Matching a required work function within a set of films with (0001) faces

Which of 9 films with (0001) faces reaches a work function of 3.820 eV, within 0.030 eV, is settled by calculation. With PBE in SIESTA, the candidates are treated one at a time. We begin from the mean nearest-neighbour distance of the candidates, available from earlier calculations and listed below.

```
candidate,crystal structure,film,mean nearest-neighbour distance (Å)
La3Y(0001),–,"9 Å, La at the surface",3.6561
Mg15Zn2Ag3(0001),–,"12 Å, Zn at the surface",3.0068
Zr3N2(0001),R-3c,10.4 Å,2.1864
Ni3S2(0001),R32,7.0 Å,2.2298
VSi2(0001),P6_422,8.4 Å,2.4901
BiSb3(0001),–,"15 Å, Bi at the surface",2.9713
Ti(0001),hcp,11.6 Å,2.7809
Zr3Hf(0001),P6_3/mmc,7.6 Å,3.0977
In(0001),R-3m,22.7 Å,3.3463
```

For films with (0001) faces, previous results indicate that the mean nearest-neighbour distance and the work function tend to move in opposite directions, those with a larger mean nearest-neighbour distance mostly having a smaller work function. We use this to pick candidates.

First we calculate Zr3Hf(0001), which gives 3.678 eV.

Since the value is too low, the next candidate is Mg15Zn2Ag3(0001), with a smaller mean nearest-neighbour distance of 3.0068 Å. Its result is 3.402 eV.

With Mg15Zn2Ag3(0001) the value moved the wrong way. The mean nearest-neighbour distance guides the search, but it does not decide everything, and we carry on. To bring the value up, we move to a smaller mean nearest-neighbour distance and take Ti(0001), at 2.7809 Å. The calculation gives 3.823 eV.

Since the result is within the tolerance, the search has found its crystal.